For NaAlSi (P4/nmm), I'm looking for the share of Na replaced by Mg that gives a density of states near the Fermi level of 0.198 states/eV per atom ± 0.005 states/eV per atom, using r2SCAN+D4 in VASP. Structures: relaxed earlier with r2SCAN, then used as they were. The runs are limited to the following settings: 0, 6.25, 12.5 and 25 %.

Starting at 6.25 % gives 0.117 states/eV per atom. That's too low, and one run doesn't show which way to go, so the next is at 25 %. It gives 0.199 states/eV per atom. Done. At 25 % the result is 0.199 states/eV per atom, within range of 0.198 states/eV per atom, after two runs.